**Finding the biaxial strain in the (001) plane that gives Ta2SbAsO8 (P1) the band gap we want**

At what biaxial strain in the (001) plane does the band gap of Ta2SbAsO8 (P1) reach 2.79 eV, to within 0.01 eV? In this example we answer that question with r2SCAN calculations in GPAW 26.7.0. Only the following settings are available for the runs: -1.5, -0.75, 0, +0.75 and +1.5 %.

We begin at 0 %, which gives 2.77 eV. The value is too low, but with only one run we do not yet know which direction to take. A second run at -0.75 % gives 2.74 eV. A straight line through the last two runs reaches the target at about +0.50 %. The nearest setting available is +0.75 %, which gives 2.79 eV. The result is close enough to the target value of 2.79 eV, so no further runs are needed.